Search over pressure for a target density in SrSe (rock salt)

Task for SrSe (rock salt): tune the pressure until the density hits 4.83 g/cm³, within 0.03 g/cm³. All runs use PBEsol in Quantum ESPRESSO 7.5. The setup allows runs at 0, 2, 4 and 6 GPa and at no other settings.

First run at 0 GPa: 4.65 g/cm³. The current value is too low. Because pressure raises the density, the search continues with 4 GPa and gets 5.01 g/cm³. The linear estimate from the last two runs points to 2.0 GPa. We run at 2 GPa, the closest setting we have, and get 4.84 g/cm³. That is within the tolerance. The search takes three runs in total.